**Finding the shear strain between [11-20] and [1-100] that gives CdTe (wurtzite) a chosen band gap**

The band gap of CdTe (wurtzite) is to be brought to 0.55 eV, within 0.01 eV, by a suitable choice of shear strain between [11-20] and [1-100]. The calculations use PBEsol in FLEUR MaX-R8.1. Structural relaxation had been done earlier, with HSE06. Only the settings 0, +1.5, +3 and +4.5 % are available for runs.

A first run is made at 0 %. It gives 0.58 eV. The search began at the edge of the available settings, where the result came out too high. This leaves one direction open, and the run with +3 % gives 0.52 eV. The last two results, joined by a straight line, reach the target at about +1.5 %. A run at +1.5 %, the nearest setting, gives 0.55 eV. The result lies within the tolerance, and the search stops here.